This search uses PBE in GPAW 26.7.0 to find out at which share of F replaced by Cl the Debye temperature of NaF (rock salt) comes to 357.22 K, within 8.00 K. Runs can be done only at 0, 25, 50, 75 and 100 %, and at no other settings.

We start at 75 %, which gives 325.98 K. This is too low, and the right direction is not yet known. At 100 %, the second run gives 301.54 K. The last two runs, joined by a straight line, suggest about 43 %. At 50 %, the nearest setting on offer, the result is 358.16 K. This is close enough to 357.22 K, and the search ends.